### Search over share of Zn replaced by Mg for a set volume per atom of Zn2TeSe (I-42d)

The question is which share of Zn replaced by Mg brings the volume per atom of Zn2TeSe (I-42d) to 27.16 Å³, within 0.20 Å³. Calculations with PBEsol in the unnamed plane-wave code answer it. The set of possible settings is limited to 0, 25, 50, 75 and 100 %.

The search starts at 75 %. The result is 28.37 Å³.

That is too high. The direction is not yet clear, so a second run follows at 50 %. It gives 27.21 Å³. This is close enough to 27.16 Å³. The search is complete.